The search concerns 10 crystals with the cubic perovskite structure, and the goal is a bulk modulus of 163.0 GPa, within 6.0 GPa. With PBEsol in VASP 6.6.1, the candidates are calculated one at a time.

Each candidate has a formation energy known from earlier calculations. These values appear in the following table.

| candidate | formation energy (eV/atom) |
|---|---|
| RbSnI3 | −1.0398 |
| LuGaO3 | −2.4251 |
| CaCuH3 | −0.3776 |
| SrGeO3 | −2.3517 |
| KPbBr3 | −1.2831 |
| TlPbBr3 | −0.8503 |
| KHgCl3 | −1.1417 |
| LiMgF3 | −3.1220 |
| LiCdF3 | −2.0957 |
| KCoF3 | −2.1557 |

Within crystals with the cubic perovskite structure, earlier results show the bulk modulus mostly falling as the formation energy rises, so that a higher formation energy points to a lower bulk modulus. This guides the selection.

For KHgCl3, the first candidate, the calculation gives 34.5 GPa. The result lies below the target. The next candidate therefore has a lower formation energy, namely LuGaO3 at −2.4251 eV/atom, and gives 203.8 GPa. Drawing a straight line through the last two points, one expects the target at a formation energy of roughly −2.1158 eV/atom. The nearest remaining crystal is LiCdF3, with −2.0957 eV/atom, which yields 64.3 GPa. Fitting a straight line to the last two results gives about −2.3288 eV/atom as the formation energy for the target. With −2.3517 eV/atom, SrGeO3 is the nearest candidate left, and it comes out at 179.4 GPa. According to a straight line through the two most recent results, the target corresponds to a formation energy of about −2.3152 eV/atom. Of the crystals not yet calculated, KCoF3, with −2.1557 eV/atom, lies nearest, and it gives 84.8 GPa. No further candidate remains whose formation energy lies between −2.3517 eV/atom and −2.1557 eV/atom, the range in which the results so far and the rule of the search locate a crystal with 163.0 GPa. The best approach to it was made by SrGeO3, at 179.4 GPa, and the search is concluded.